### Selecting from crystals that contain scandium by refractive index

Calculations with PBEsol in VASP, done for one candidate at a time, are used to find which of 10 crystals that contain scandium has a refractive index of 1.914, within 0.050.

The table below lists the minimum direct gap of each candidate, taken from earlier calculations.

\begin{tabular}{lr}
\hline
candidate & minimum direct gap (eV) \\
\hline
ScAlGa2N4 (P-42m) & 2.9 \\
ScAl2InN4 (R-3m) & 2.3 \\
ScH3O3 (P6\_3/m) & 4.3 \\
CsScF4 (I-4m2) & 6.6 \\
Sc2Si2O7 (C2/m) & 4.6 \\
ScAl2GaN4 (R-3m) & 2.1 \\
YScN2 (P-4m2) & 1.9 \\
ScInF6 (R-3) & 5.9 \\
ScAl2GaO6 (P-3m1) & 3.4 \\
Sc2AlInN4 (P3m1) & 1.7 \\
\hline
\end{tabular}

Earlier results for crystals that contain scandium show that those with a larger minimum direct gap mostly have a lower refractive index. This guides the choice of candidates. Starting with ScInF6, the calculation gives 1.501. With the value below the target, Sc2Si2O7 is tried next for its smaller minimum direct gap of 4.6 eV. The result is 1.896. The target of 1.914 is met within the tolerance by this crystal, and no further candidates are needed.